The question to be answered is which of 11 crystals that contain boron has a shear modulus of 101.9 GPa, within 3.0 GPa. The shear modulus is calculated for one candidate at a time with PET-OMAD-S in UPET.

The mean nearest-neighbour distance of each candidate is known from earlier calculations and is listed in the table below.

| candidate | structure | mean nearest-neighbour distance (Å) |
|---|---|---|
| Nb2VB6 | R-3m | 1.96 |
| In2BSb2P | P3m1 | 2.42 |
| GaCuBTe4 | I-4 | 2.38 |
| B3SbAsP | Imm2 | 2.06 |
| InB2Sb3 | P3m1 | 2.39 |
| GaAg2BSe4 | I-4 | 2.25 |
| Al6GaBSb8 | P-42m | 2.55 |
| Al2InBSb4 | Pmm2 | 2.50 |
| Si2BP | I-42d | 2.08 |
| Sc3AlBN5 | Cm | 1.87 |
| AlB5P6 | Cm | 1.99 |

For crystals that contain boron, earlier results indicate that the shear modulus is mostly lower where the mean nearest-neighbour distance is larger. This trend is used in choosing the next candidate.

1. InB2Sb3 is calculated first. The result is 16.8 GPa.
2. As the result is too low, B3SbAsP is taken next, its mean nearest-neighbour distance of 2.06 Å being smaller. The calculation gives 95.7 GPa.
3. If the last two results are joined by a straight line, the target corresponds to a mean nearest-neighbour distance of roughly 2.03 Å. Among those not yet calculated, AlB5P6 (1.99 Å) is nearest, and the result is 102.9 GPa.

This result is within the tolerance of the target, so the search among the crystals is complete.